Which of 8 crystals of space group Immm has a minimum direct gap of 4.7 eV, to within 0.2 eV? The minimum direct gap is calculated with GLLB-SC in GPAW, one candidate at a time. Crystal structures were relaxed with PBE before these calculations.

The mean atomic mass of each candidate is already known and is listed below.

| candidate | mean atomic mass (u) |
|---|---|
| LiC | 9.5 |
| Na4AgCl5 | 37.7 |
| TiSn3O8 | 44.3 |
| Pb3Se2S | 135.3 |
| Mg2ZnO3 | 27.0 |
| Pb3TeSe2 | 151.2 |
| Si3GeO8 | 23.7 |
| Sc2InN3 | 41.1 |

In earlier results for crystals of space group Immm, the minimum direct gap was mostly smaller where the mean atomic mass was higher. This rule, limited to crystals of space group Immm, informs the selection. Sc2InN3 is calculated first and gives 3.2 eV. Too low. The next candidate should have a lower mean atomic mass, so LiC (9.5 u) is tried. It gives 6.0 eV. A straight line through the two latest results meets the target at a mean atomic mass of about 24.2 u. Si3GeO8 (23.7 u) is the nearest still untried, and it gives 5.9 eV. Since the value is too high, Na4AgCl5 is chosen for its higher mean atomic mass of 37.7 u. Its result is 5.5 eV. The search has come to an end with no match for 4.7 eV. Judging by the results and the rule behind the search, the mean atomic mass ought to be between 37.7 u and 41.1 u. None of the untried candidates sits in that band. Of those tried, Na4AgCl5 was nearest, with 5.5 eV.